The aim here is to find the pressure at which Na2S (antifluorite) has a band gap of 4.88 eV, within 0.03 eV. The calculations use G0W0@PBE in VASP 6.6.1. For the structures, we relied on a prior relaxation with PBEsol. Runs exist for 0, 1.5, 3 and 6 GPa and for no other settings.

Starting at 0 GPa, we get 4.24 eV. At the end of the range, the first run gave a value that is too low. That leaves settings on one side only. Next is 1.5 GPa, which gives 4.43 eV. Drawing a straight line through the last two results puts the target near 5.1 GPa. The nearest setting we can use is 6 GPa, with a result of 4.88 eV. This is close enough to the target of 4.88 eV, and the search ends after three runs.

For reference, this is the full set of runs, in the order in which we made them.

```
pressure (GPa),band gap (eV)
0,4.24
1.5,4.43
6,4.88
```